This section looks for the thickness of a film with (010) faces at which Al3GaSbAs3 (Cm) has an ionisation energy of 5.13 eV. A deviation of 0.01 eV is allowed. The calculations use PBE+D3(BJ) in CP2K. The atomic positions and cells were relaxed with LDA beforehand. The set of possible settings is 4.1, 6.1, 8.1 and 10.2 Å, and no others can be run.

The first calculation is at 6.1 Å. The result is 5.16 eV. This is too high. One result is not enough to tell which way to change the setting. I therefore tried 8.1 Å, which gives 5.14 eV. This is within the tolerance. The search is complete.